The task is to find which of 12 crystals of space group R32 comes to a density of states near the Fermi level of 0.39 states/eV per atom, allowing 0.01 states/eV per atom. The candidates are calculated with PBE in the unnamed code, one at a time.

For each candidate, the mean nearest-neighbour distance has been calculated before, and the values are given in the table below.

```
candidate	mean nearest-neighbour distance (Å)
SrHfTi2O6	2.0270
Hg5Sn	3.2600
BaHfTi2O6	2.0403
HfTi2PbO6	2.0374
VInO3	2.0542
Zr3Mn3Bi2	2.7858
In5Sn	3.3382
LaTiAl2O6	1.9685
LaTi2BiO6	2.1034
Ni3S2	2.2535
SrZrTi2O6	2.0372
TiAl2BiO6	1.9650
```

Previous results for crystals of space group R32 indicate that the density of states near the Fermi level is mostly higher where the mean nearest-neighbour distance is larger. This relation guided the search.

1. Zr3Mn3Bi2 is calculated first, with a result of 1.06 states/eV per atom.
2. The result lies above the target, so TiAl2BiO6 is tried next, as its mean nearest-neighbour distance is smaller (1.9650 Å). It gives 0.33 states/eV per atom.
3. A linear estimate points to a mean nearest-neighbour distance of about 2.0325 Å. Among the remaining crystals, SrZrTi2O6 is closest (2.0372 Å). For it, 0.42 states/eV per atom is found.
4. This is too high, so the next candidate has a smaller mean nearest-neighbour distance: LaTiAl2O6, with 1.9685 Å. It gives 0.30 states/eV per atom.
5. Since the result is below the target, a crystal with a larger mean nearest-neighbour distance is chosen next. This is SrHfTi2O6, whose mean nearest-neighbour distance is 2.0270 Å, and it gives 0.39 states/eV per atom.

This is within the tolerance of the target, so this crystal is the one that was looked for.